## Finding the biaxial strain in the (001) plane that gives Y2Sc2AlInN6 (P2/m) a chosen band gap

Calculations with r2SCAN, run in VASP, can tell us at which biaxial strain in the (001) plane the band gap of Y2Sc2AlInN6 (P2/m) comes to 0.9 eV, within a tolerance of 0.1 eV. It helps to keep in mind that the calculations cover just -4.5, -3, -1.5 and 0 %, and nothing beyond these settings.

Starting at 0 %, the calculation returns 1.2 eV. The first run already used a setting at one end of the available range, and its result came out too high. That leaves only settings on one side to try, so the next run uses -3 %. It gives 0.9 eV. That result lies within the tolerance, and the search ends here, after two runs.